# Finding the biaxial strain in the (111) plane at which Ba2HfTiO6 (Fm-3m) reaches a chosen volume per atom

To see at which biaxial strain in the (111) plane Ba2HfTiO6 (Fm-3m) attains a volume per atom of 14.246 Å³, within 0.010 Å³, we run a sequence of calculations with SevenNet-l3i5 in SevenNet. It is worth stating the constraint explicitly: the only settings available for runs are 0, +0.5, +1 and +1.5 %.

Starting at 0 %, we find 13.955 Å³. The value so far is too low. Since stretching a crystal usually gives it more volume, the next setting should lie on the side this indicates, and so we take +1 %, which gives 14.145 Å³. From a linear estimate based on the last two runs, the target should lie near +1.53 %. The run at +1.5 %, as close as the settings allow, gives 14.241 Å³. With this the target of 14.246 Å³ is reached within the tolerance, and the search ends after three runs.

Set out in sequence, the runs just described are as follows.

```
strain (%),volume per atom (Å³)
0,13.955
1,14.145
1.5,14.241
```